Screening crystals that contain lead for a crystal with a given effective hole mass

The task is to find, among 9 crystals that contain lead, one whose effective hole mass is 0.4 mₑ, within 0.1 mₑ. Candidates are calculated one after another with rVV10 in the unnamed plane-wave code.

For each candidate, the minimum direct gap from earlier calculations is listed here.

```
candidate  structure  minimum direct gap (eV)
TaPb2BiO6       Pmm2                     1.53
PbO             Pbcm                     2.03
ScPbPCl2       P-6m2                     0.86
PbO           P6_3mc                     1.82
PbS             Cmcm                     1.04
GeSnPb2F8       P4mm                     3.43
Pb2SeS        P4/nmm                     0.36
ScPbPI2        P-6m2                     0.79
ZnPbSe2       P6_3mc                     0.89
```

Among crystals that contain lead, a larger minimum direct gap has mostly gone with a larger effective hole mass in earlier results, and this guides which candidate we try.

1. First up is PbO (Pbcm), which gives 2.1 mₑ.
2. That result is too high, so a crystal with a smaller minimum direct gap comes next: ScPbPI2, whose minimum direct gap is 0.79 eV. It gives 0.7 mₑ.
3. The linear estimate from the last two results points to a minimum direct gap near 0.52 eV. The nearest remaining crystal is Pb2SeS (0.36 eV), which gives 0.1 mₑ.

The search comes up empty this time. Every result so far, together with the rule we followed, points to a minimum direct gap between 0.36 eV and 0.79 eV for the wanted crystal. Yet no untried candidate has a value in that window. ScPbPI2 came closest, with 0.7 mₑ.